Target: an ionisation energy of 4.85 eV, within 0.09 eV. Candidates: 11 films that contain nitrogen. Each is calculated in turn with PBEsol in the unnamed plane-wave code. Earlier calculations give the mean nearest-neighbour distance for every candidate. The table lists them.

```
candidate         crystal structure    film  mean nearest-neighbour distance (Å)
Ga2PN(11-20)                   P3m1   7.0 Å                                 2.00
Al3GaP2N2(11-20)               P3m1   3.5 Å                                 1.98
YSc2InN4(100)                 I-4m2   4.6 Å                                 2.17
GaInSbN(11-20)                  R3m   7.7 Å                                 2.14
ScAl2InN4(11-20)               P3m1   6.6 Å                                 1.91
Sc2GaN3(100)                 Cmc2_1  16.1 Å                                 2.00
In2AsN(11-20)                   R3m   7.7 Å                                 2.24
AlGa3P2N2(010)                   Cm   7.0 Å                                 1.99
Ga5AsP3N(100)                  Imm2   7.5 Å                                 2.22
KCSN(010)                      Pbcm   6.6 Å                                 1.68
AlN(110)                zinc blende  15.5 Å                                 1.87
```

Among films that contain nitrogen, a larger mean nearest-neighbour distance mostly goes with a lower ionisation energy. Earlier results show this. The search uses it as a guide.

Run 1: Ga5AsP3N(100). Result: 4.95 eV.

The last result is too high. A crystal with a larger mean nearest-neighbour distance is next. This is In2AsN(11-20), with a mean nearest-neighbour distance of 2.24 Å. It gives 4.83 eV.

This crystal is the one sought. The search ends after two runs.